**Control of the biaxial strain in the (0001) plane to set the mean nearest-neighbour distance of CdPbSeS (R3m)**

Calculations with PBE (VASP 6.6.1) are used to find the biaxial strain in the (0001) plane that brings the mean nearest-neighbour distance of CdPbSeS (R3m) to 2.876 Å, within 0.001 Å. Calculations are available only at the following settings: -0.8, 0, +0.8 and +1.6 %.

The search starts at 0 %, giving 2.867 Å. It is known that stretching a crystal usually moves its atoms apart. As the value so far is too low, the search moves to +1.6 %, which gives 2.885 Å. Taking the last two results as linear gives about +0.80 % for the target. The nearest available setting is +0.8 %, with 2.876 Å. With 2.876 Å at +0.8 %, the search ends after three runs.